Which biaxial strain in the (010) plane gives Al3GaInP5 (Imm2) the in-plane stress we want?

At which biaxial strain in the (010) plane does the in-plane stress of Al3GaInP5 (Imm2) reach 3.48 GPa, to within 0.40 GPa? Calculations with PET-OMat-S in UPET 0.3.1 can answer that. The search is confined to -2.4, -1.2, +1.2 and +2.4 %, as these are the only settings at which runs can be made.

A first calculation is made at +1.2 %. It returns 1.87 GPa. The result so far is too low, and physics points the way: more stretching needs more tensile stress. Moving accordingly to +2.4 % gives 3.64 GPa. That is within the tolerance, so the search ends after two runs.